For CdCuAgSiTe4 (I-4), I searched for the biaxial strain in the (001) plane that brings the volume per atom to 30.75 Å³ ± 0.02 Å³. All runs used PET-OMat-S in UPET 0.3.1. Calculations can be carried out at -0.8, 0, +0.8 and +1.6 % and at no other setting.

I began with a run at 0 %, which gave 30.46 Å³.

So far the result is too low. It is known that stretching a crystal usually gives it more volume. On that basis I continued with +1.6 %, which gave 30.74 Å³.

The result lies within the tolerance of the target, so no further runs are needed.